### Finding the strain along [001] under uniaxial stress at which YScIn2N4 (Pmmm) reaches a target volume per atom

I looked for the strain along [001] under uniaxial stress that brings the volume per atom of YScIn2N4 (Pmmm) to 12.905 Å³, within 0.010 Å³, using PBEsol in ABINIT 10.8.3 and trying one setting after another. I should add that I can only run the calculations at 0, +1, +2 and +3 % and at nothing in between.

At +2 %, the first calculation came out at 12.867 Å³. Since the value was too low and stretching a crystal usually gives it more volume, the sensible next step was +3 %. It gave 12.938 Å³. No setting reached the target in the end. +2 % and +3 % are neighbours among the available settings, and 12.905 Å³ lies between their results, yet neither result falls within the tolerance. The closer of the two is +3 %, with 12.938 Å³, and a straight line between them reaches the target at about +2.5 %.